### GaAs (zinc blende): setting the volume per atom by share of Ga replaced by B

The task is to find the share of Ga replaced by B at which the volume per atom of GaAs (zinc blende) reaches 22.70 Å³, within 0.50 Å³. We answer this with PBEsol calculations in GPAW 26.7.0. The available settings are 0, 25, 50, 75 and 100 %. Nothing in between can be computed.

Starting at 100 %, we obtain 13.61 Å³.

The first run used the setting at one end of the range, and its result was too low. That leaves only the settings on one side, so the next run uses 75 %, which gives 15.80 Å³.

We moved in the right direction but are not there yet. The next run, further on at 50 %, gives 17.98 Å³.

Since the last step went the right way without reaching the target, we try 25 %, further on, which gives 20.38 Å³.

The linear estimate from the last two runs is about 1 %. At 0 %, the nearest available setting, we get 23.03 Å³.

With 23.03 Å³ at 0 %, we are within tolerance, so the search ends here after five runs.